# Search among crystals of space group P4/mmm for a target maximum zone-centre phonon frequency without LO shift

Calculations with PBE in GPAW are made for one candidate after another, to find which of 13 crystals of space group P4/mmm has a maximum zone-centre phonon frequency without LO shift of 150 cm⁻¹ within 20 cm⁻¹. The table below lists the volume per atom for each candidate, taken from earlier calculations.

| candidate | volume per atom (Å³) |
|---|---|
| AlGaCo2 | 11.87 |
| ZrTaCN | 11.70 |
| TaIr | 16.10 |
| Na5ICl4 | 26.39 |
| Ba2ZrSnO6 | 14.81 |
| GePb3S4 | 25.50 |
| GaAgTeSe | 23.18 |
| RhW | 14.95 |
| TiPbSeO2 | 16.87 |
| ZnCuO2 | 9.87 |
| CsNaTa2O6 | 13.39 |
| NbCu | 15.07 |
| Al2CoMo | 13.51 |

For crystals of space group P4/mmm, previous results indicate that the maximum zone-centre phonon frequency without LO shift is mostly lower where the volume per atom is larger. Candidates are chosen accordingly.

1. First, ZnCuO2 is calculated, giving 435 cm⁻¹.
2. This is too high, so a crystal with a larger volume per atom is taken next: TiPbSeO2, whose volume per atom is 16.87 Å³. It gives 357 cm⁻¹.
3. Since the result is too high, GaAgTeSe is chosen next for its larger volume per atom of 23.18 Å³. The result is 152 cm⁻¹.

The crystal therefore meets the requirement, and the search stops after three runs.